Among 12 crystals that contain carbon, which one has an effective electron mass of 0.374 mₑ, within 0.030 mₑ? I find out with PBE calculations in VASP 6.6.1, one crystal at a time.

Here is the band gap of each candidate, as known from previous calculations.

| candidate | structure | band gap (eV) |
|---|---|---|
| SiCO4 | F-43m | 5.77 |
| HfSi4C5 | Cm | 1.34 |
| Ca3CdC4O12 | P-1 | 3.91 |
| Si3Pb2C5 | Cm | 0.86 |
| Li2MgC2O6 | R-3 | 4.56 |
| Li3AgB4C4 | P2/m | 0.52 |
| Ge3C5 | P-43m | 1.01 |
| CO2 | C2/c | 6.89 |
| MgAl2C2 | P-3m1 | 1.71 |
| Ag4GeCS6 | Cm | 0.64 |
| Si4SnC5 | I-4m2 | 1.14 |
| SiGe7Sn2C10 | C2 | 1.42 |

Among crystals that contain carbon, earlier results show that a larger band gap mostly comes with a larger effective electron mass. So I use the band gap to decide which candidate to try. I start with Li2MgC2O6. The calculation gives 1.576 mₑ. Since the value is too high, I move to Li3AgB4C4, whose band gap is smaller at 0.52 eV. The result is 0.282 mₑ. I draw a straight line through the last two points and read off a band gap of about 0.81 eV. Among those left, Si3Pb2C5 (0.86 eV) is nearest, and I get 0.323 mₑ. Since the value is too low, I move to Si4SnC5, whose band gap is larger at 1.14 eV. The result is 0.301 mₑ. The rule of thumb fails for Si4SnC5, whose result moved away from the target. Clearly band gap does not decide everything. I continue. I need a higher value, so I go to a crystal with a larger band gap. For SiGe7Sn2C10, with 1.42 eV, I get 0.350 mₑ. With this result I have found the crystal I was looking for.